### Films that contain rubidium: which one has the wanted maximum atomic spin moment

The target is a maximum atomic spin moment of 2.51 μB, with a tolerance of 0.20 μB. There are 9 films that contain rubidium to choose from. Each maximum atomic spin moment comes from a PBEsol calculation in VASP 6.6.1. The table below lists the density of states near the Fermi level of each candidate. These values come from earlier calculations.

| candidate | crystal structure | film | DOS within 0.2 eV of the Fermi level (states/eV per atom) |
|---|---|---|---|
| RbCuBr3(010) | Pbcn | 12.2 Å | 0.376 |
| RbFe2Bi2(101) | I4/mmm | 10.5 Å | 0.636 |
| RbFe2As2(101) | I4/mmm | 3.6 Å | 0.634 |
| RbZrFeAs2(100) | I-4m2 | 4.2 Å | 0.469 |
| Rb2OsBr6(111) | Fm-3m | 17.9 Å | 0.579 |
| RbSmTe2(11-20) | R-3m | 4.6 Å | 2.109 |
| RbMnSb(100) | P4/nmm | 6.9 Å | 0.581 |
| RbFeS2(001) | C2/c | 7.2 Å | 0.557 |
| RbSmS2(11-20) | R-3m | 6.2 Å | 1.856 |

Candidates are chosen with one trend in mind. In earlier results for films that contain rubidium, those with a higher density of states near the Fermi level mostly show a larger maximum atomic spin moment.

First, Rb2OsBr6(111) is calculated. It gives 1.41 μB. The last result is too low. A higher density of states near the Fermi level should help, so RbFe2Bi2(101) (0.636 states/eV per atom) is calculated. It gives 2.48 μB. This crystal is the one that was searched for.